This memo records a search for the share of Sn replaced by Pb at which BaSnS2 (P2_1/c) has a volume per atom of 31.197 Å³, within 0.060 Å³, using PBE in VASP. The accessible settings are limited to 0, 25, 50, 75 and 100 %.

At 75 %, the first result is 31.485 Å³. Since the result exceeds the target and a single point gives no direction, a probe at 25 % follows. It returns 30.807 Å³.

A straight line through the last two runs reaches the target at about 54 %. The nearest available setting is 50 %, which gives 31.201 Å³. This is within tolerance of the target, and the search ends.